Here the task is to pick, out of 14 crystals that contain oxygen, one whose Debye temperature is 478.0 K, within 8.0 K. Each candidate is run separately with MACE-MPA-0 in MACE 0.3.16. The table lists the known mean atomic mass for each candidate.

| candidate | structure | mean atomic mass (u) |
|---|---|---|
| Ba2ZrTiO6 | Fm-3m | 51 |
| Y2O3 | Pnma | 45 |
| Hf2NbVO8 | Cmm2 | 52 |
| La3AlO6 | Cm | 54 |
| MgZnO2 | Cmmm | 30 |
| Al4CdCuO8 | F-43m | 29 |
| TiInH2O4 | Pm | 29 |
| LuGa2InO6 | P-3m1 | 53 |
| ScAlGa2O6 | P1 | 31 |
| NaSbO3 | cubic perovskite | 39 |
| ZrHf2VO8 | C2/m | 52 |
| TaCrO4 | Cmmm | 49 |
| KHf2BiO6 | P4/mmm | 70 |
| Hf2TiNbO8 | P2 | 52 |

Earlier results for crystals that contain oxygen show that those with a higher mean atomic mass mostly have a lower Debye temperature, which helps guide the choice. I began with La3AlO6 and got a Debye temperature of 397.8 K. The value falls short, so the choice falls on Y2O3, which has a lower mean atomic mass of 45 u. It gives 468.2 K. Too low. Moving to a lower mean atomic mass, the next candidate is NaSbO3 at 39 u, giving 626.2 K. Unfortunately the search came up empty. What I have so far, combined with the rule used to pick candidates, says the wanted mean atomic mass lies between 39 u and 45 u. None of the untried candidates falls in that range. Closest was Y2O3, at 468.2 K.